**Targeting a given bulk modulus within crystals of the ReO3 type**

The search covers 13 crystals of the ReO3 type, looking for a bulk modulus of 106 GPa with a tolerance of 8 GPa. Each candidate is calculated separately with PBEsol in VASP. The table below lists the mean nearest-neighbour distance of every candidate, taken from earlier calculations.

```
candidate,mean nearest-neighbour distance (Å)
YBr3,2.75
YCl3,2.61
Au3N,2.12
InF3,2.07
WO3,1.90
BiF3,2.26
MoO3,1.90
WSe3,2.44
YF3,2.17
YH3,2.11
WS3,2.32
ReO3,1.88
AlF3,1.80
```

Within crystals of the ReO3 type, those with a larger mean nearest-neighbour distance have mostly shown a lower bulk modulus in earlier results, and the selection follows this rule.

1. For WO3, the first candidate, the result is 247 GPa.
2. Since the result exceeds the target, the next choice is WSe3, whose mean nearest-neighbour distance of 2.44 Å is larger. It yields 84 GPa.
3. Joining the last two points by a straight line gives about 2.37 Å as the mean nearest-neighbour distance for the target. Among those left, WS3 at 2.32 Å is nearest, with a result of 104 GPa.

The target of 106 GPa is met by WS3, at 104 GPa, after three runs.